Biaxial strain in the (001) plane and the volume per atom of SiGe7 (P-4m2): locating a target value

Find the biaxial strain in the (001) plane for which the volume per atom of SiGe7 (P-4m2) equals 22.187 Å³, within 0.030 Å³. The calculations use r2SCAN and run in VASP. A calculation is possible at -2.4, -1.6, -0.8 and 0 %, but at no other setting.

We start at 0 %. The result is 22.399 Å³. The value so far is too high. We know that stretching a crystal usually gives it more volume. So the next setting is -0.8 %, on the side this points to. It gives 22.184 Å³. This is within the tolerance, so the search ends.